A screen of crystals of space group P3m1 by c-axis lattice thermal conductivity at 300 K

The runs below search 8 crystals of space group P3m1 for one whose c-axis lattice thermal conductivity at 300 K is 4.6 W/(m K), allowing 0.7 W/(m K) either way. Each run covers one candidate and uses PET-OMat-S in UPET.

Earlier calculations give the transverse speed of sound for every candidate, as shown in the following table.

```
candidate    transverse speed of sound (km/s)
AlIn5As3P3                               2.51
AlIn5Sb3As3                              1.99
Al3GaIn2Sb6                              2.21
MgCdSeS                                  2.07
Ga2InAsP2                                2.86
AlGa2As2P                                3.13
Ga2BSbAs2                                2.92
MgZnSe2                                  2.20
```

Among crystals of space group P3m1, earlier results suggest that a higher transverse speed of sound mostly goes with a higher c-axis lattice thermal conductivity at 300 K. The search uses this to choose the next candidate.

The first candidate is AlIn5As3P3, and its c-axis lattice thermal conductivity at 300 K comes out as 14.9 W/(m K).

That is above the target. The next candidate therefore has a lower transverse speed of sound: AlIn5Sb3As3, at 1.99 km/s, which gives 4.2 W/(m K).

This crystal fits the search, and no further candidates are needed.